I want the shear strain between [001] and [110] at which BaSrHf2O6 (P4/mmm) has a mean nearest-neighbour distance of 2.239 Å, to within 0.001 Å. The runs are SevenNet-l3i5 calculations in SevenNet 0.13.0. Runs are possible at 0, +2.25, +4.5 and +6.75 % only, so I have to work with those points.

The first setting I try is 0 %. Result: 2.249 Å. My first run was at one end of the range of settings, and its value came out too high. That leaves only settings on one side, so I ran +2.25 % next. It gives 2.245 Å. The value moved toward the target without reaching it, so I continue to +4.5 % and get 2.242 Å. From a straight line through the last two runs the target should lie at about +6.8 %. At +6.75 %, the closest I can use, I get 2.239 Å. This is close enough to 2.239 Å, and the search ends.